Search among crystals that contain scandium for a specified band gap

The aim was to find which of 15 crystals that contain scandium has a band gap of 2.32 eV to within 0.10 eV. Candidates were calculated one after another with VASP 6.6.1 at the PBE level.

For each candidate, the mean nearest-neighbour distance obtained in earlier calculations is summarized in the table below.

| candidate | structure | mean nearest-neighbour distance (Å) |
|---|---|---|
| ScZnAlO4 | R3m | 1.95 |
| Y3Sc4N7 | R-3m | 2.33 |
| YSc8InN10 | P-1 | 2.23 |
| MgSc2C2 | P-3m1 | 2.36 |
| ScAl2InN4 | P2/m | 2.13 |
| LaScAl2O6 | P4/mmm | 2.00 |
| Sc3B5N8 | C2 | 1.58 |
| ScVPb2O6 | P4/mmm | 2.10 |
| ScAgSe2 | R-3m | 2.78 |
| ScSbTe3 | Immm | 2.96 |
| YScAl2In2N6 | C2 | 2.15 |
| Y2ScAlN4 | Pmm2 | 2.10 |
| ScGaAs2 | P3m1 | 2.54 |
| ScFeRh | Imma | 2.61 |
| Sc10GaInN12 | C2/m | 2.23 |

Earlier results for crystals that contain scandium show that those with a larger mean nearest-neighbour distance mostly have a smaller band gap. This trend was used to guide the choice of candidates. A value of 1.53 eV was obtained for the first candidate, YScAl2In2N6. A crystal with a smaller mean nearest-neighbour distance was required, since the result was too low. For ScZnAlO4, with 1.95 Å, the calculation yielded 3.14 eV. A straight line through the last two results put the target at a mean nearest-neighbour distance of about 2.05 Å. Of the candidates left, LaScAl2O6 came nearest, at 2.00 Å, and gave 1.95 eV. The search did not yield the wanted crystal. According to the rule followed and the results collected, its mean nearest-neighbour distance should lie between 1.95 Å and 2.00 Å. No candidate that remains untried has a mean nearest-neighbour distance in this interval. The closest result was obtained for LaScAl2O6, for which 1.95 eV was computed.